Among 12 chlorine-doped crystals, one with a maximum gap near the Fermi level of 0.46 eV, within 0.06 eV, was sought. Candidates were calculated one after another with PBEsol, using VASP 6.6.1. Values of distance to the site's neighbours from earlier calculations were available for all candidates and are given below.

| candidate | crystal structure | defect | mean distance to neighbours (Å) |
|---|---|---|---|
| Zn5CdS6 | P3m1 | Cl-doped, cell of 36 atoms | 2.60 |
| Zn3CdTe2Se2 | Pm | Cl-doped, cell of 32 atoms | 2.70 |
| Zn6SeS5 | P3m1 | Cl-doped, cell of 48 atoms | 2.51 |
| Ag2S | Cmcm | Cl-doped, −2.4% biaxial strain in the (001) plane, cell of 24 atoms | 2.81 |
| LaTaO4 | Cmc2_1 | Cl-doped, cell of 24 atoms | 2.49 |
| SiGeO4 | Cmmm | Cl-doped, cell of 24 atoms | 2.35 |
| PtSeS | – | Cl-doped, sheet, cell of 36 atoms | 2.55 |
| Ag2IBr | R3m | Cl-doped, cell of 28 atoms | 2.59 |
| K2Se | I4/mmm | Cl-doped, +1.5% biaxial strain in the (001) plane, cell of 24 atoms | 3.44 |
| ScAlIn2O6 | P-6m2 | Cl-doped, cell of 30 atoms | 2.24 |
| MgCdS2 | R3m | Cl-doped, cell of 28 atoms | 2.70 |
| BiSbTe3 | – | Cl-doped, sheet, cell of 20 atoms | 2.94 |

The choice of candidates followed earlier results for chlorine-doped crystals, in which a larger distance to the site's neighbours mostly came with a smaller maximum gap near the Fermi level.

The first candidate was Cl-doped ScAlIn2O6, whose maximum gap near the Fermi level came out as 1.84 eV. The value lay above the target, so Cl-doped Ag2S, with a larger distance to the site's neighbours (2.81 Å), followed. It gave 0.54 eV. A straight line through the last two results put the target at a distance to the site's neighbours of about 2.85 Å. Of the remaining candidates, Cl-doped BiSbTe3 came nearest, at 2.94 Å, and it gave 0.49 eV. This crystal matched the target of 0.46 eV, and the search was ended after three runs.